At which share of Sr replaced by Ca does Sr2ZnWO6 (P2_1/c) have a mean nearest-neighbour distance of 2.0099 Å, within 0.0020 Å? To find out, we run LDA calculations in VASP at several settings. Here the available settings are 0, 25, 50, 75 and 100 %, and results exist for no others.

The search opens with a run at 100 %, which gives 2.0027 Å. We started at one end of the available settings, and the value there is too low. Only the settings on the opposite side can help, so the next run uses 50 % and yields 2.0214 Å.

A straight line through the last two runs reaches the target at about 81 %. The nearest available setting is 75 %, which gives 2.0108 Å. That is close enough to the target, and the search is complete after three runs.